Locating a specified isotopically pure lattice thermal conductivity at 300 K among crystals of space group P-6m2

This memo records a search among 8 crystals of space group P-6m2 for an isotopically pure lattice thermal conductivity at 300 K of 3.7 W/(m K) within 0.3 W/(m K), calculating one candidate at a time with PET-OMat-S+D3(BJ) in UPET. The candidates and their known mean atomic mass values are as follows.

```
candidate,mean atomic mass (u)
LaYO3,55.2
AlSe,53.0
LaScO3,46.4
CsZnP,76.4
CsZnAs,91.1
InSe,96.9
CsZnSb,106.7
LaLuO3,72.4
```

Within crystals of space group P-6m2, earlier results link a higher mean atomic mass to a lower isotopically pure lattice thermal conductivity at 300 K in most cases. The selection relies on this. LaScO3 is calculated first. Its isotopically pure lattice thermal conductivity at 300 K is 8.7 W/(m K). The last value is too high. Moving to a higher mean atomic mass, the next candidate is LaLuO3, with 72.4 u. It gives 9.4 W/(m K). Against the rule of thumb, LaLuO3 moved the result away from the target. The mean atomic mass does not determine the outcome alone. The search goes on. To bring the value down, a crystal with a higher mean atomic mass is taken: CsZnAs, at 91.1 u. Its result is 2.9 W/(m K). To raise the value, a crystal with a lower mean atomic mass is taken: CsZnP, at 76.4 u. Its result is 3.7 W/(m K). This is the crystal sought, and the search ends.